A formation energy of -1.794 eV/atom, within 0.090 eV/atom, is sought among 8 crystals that contain strontium. Candidates are calculated one after another with r2SCAN in VASP. The volume per atom of every candidate is known from earlier calculations. It is listed in the following table.

```
candidate   structure  volume per atom (Å³)
SrMnPb2        I4/mmm                  30.5
Sr2ZrSnO6      P4/mcc                  13.7
BaSrZrTiO6     P4/nmm                  13.4
Ba3Sr2CaO6      P-62m                  18.2
SrTi2PbO6        P4mm                  12.2
Sr3HfTi2O9       Cmmm                  12.6
Na2SrSiS4       P-42c                  25.9
Sr2SO5           C2/m                  15.4
```

Among crystals that contain strontium, a larger volume per atom mostly goes with a higher formation energy, according to earlier results. The search made use of this.

1. BaSrZrTiO6 is calculated first. Its formation energy comes out as -3.551 eV/atom.
2. This is too low. A crystal with a larger volume per atom is next. This is Na2SrSiS4, with a volume per atom of 25.9 Å³. It gives -1.379 eV/atom.
3. This lies above the target. A smaller volume per atom is needed. Ba3Sr2CaO6 has 18.2 Å³ and gives -2.844 eV/atom.

Of the values computed in three runs, the one for Na2SrSiS4 (-1.379 eV/atom) came closest. By those results and the search rule, the wanted crystal should have a volume per atom between 18.2 Å³ and 25.9 Å³. No untried candidate falls there, so the search ends without a result.